# A target band gap among crystals that contain magnesium

Calculations with r2SCAN in GPAW are made, candidate by candidate, to find which of 11 crystals that contain magnesium reaches a band gap of 1.32 eV within 0.10 eV.

For each candidate, the formation energy has been obtained in earlier calculations. The values are as follows.

| candidate | structure | formation energy (eV/atom) |
|---|---|---|
| MgAlMo4 | C2/m | 0.07 |
| MgCdWGeO6 | R3 | -1.98 |
| MgSc2Ga2 | P4/mbm | -0.58 |
| Mg2CdHgSeS3 | Amm2 | -1.06 |
| MgGeAsP | P-4 | -0.38 |
| Mg2Cd2HgTe3Se2 | C2 | -0.77 |
| Mg3Zn2Cd3S8 | C2/m | -1.06 |
| Mg4Cl5F3 | P-43m | -2.31 |
| Mg8TeSe3S4 | P3m1 | -1.49 |
| Mg3PtTe2Se2 | Pmmm | -0.77 |
| Mg2TeS | I-42d | -1.34 |

A trend is known from earlier results for crystals that contain magnesium: a higher formation energy mostly goes with a smaller band gap. It is applied here to guide the choice.

The search starts with MgCdWGeO6, which gives 1.88 eV.

With the result too high, Mg8TeSe3S4 is calculated next, as its formation energy of -1.49 eV/atom is higher. The value obtained is 1.95 eV.

For Mg8TeSe3S4, the result departs from the target, against the expected tendency. This shows that more than the formation energy is involved. The search proceeds. As the last value lies above the target, Mg2CdHgSeS3, with a higher formation energy of -1.06 eV/atom, follows. It yields 1.62 eV.

A straight line through the last two results puts the target at a formation energy of about -0.67 eV/atom. Of the remaining candidates, MgSc2Ga2 comes nearest (-0.58 eV/atom) and gives 0.00 eV.

With the result too low, Mg2Cd2HgTe3Se2 is calculated next, as its formation energy of -0.77 eV/atom is lower. The value obtained is 1.41 eV.

This result is close enough to 1.32 eV, and the crystal is taken as the one sought. In total, five runs were made.